Calculations with PBEsol, performed in VASP 6.6.1, are used to locate the biaxial strain in the (0001) plane at which CaCd2P2 (P-3m1) has an in-plane stress of 2.6 GPa, within 0.3 GPa. Calculations are available only at the following settings: -2, -1, +1 and +2 %.

At −1 %, the starting point, the calculation returns −1.5 GPa.

It is well established that more stretching needs more tensile stress. As the current result was too low, the setting +2 % was the sensible next choice, and it returned 2.7 GPa.

The value is acceptably close to 2.6 GPa, and no further runs are required.

For exactly 2.6 GPa, interpolation between the runs gives a setting of about +1.93 %.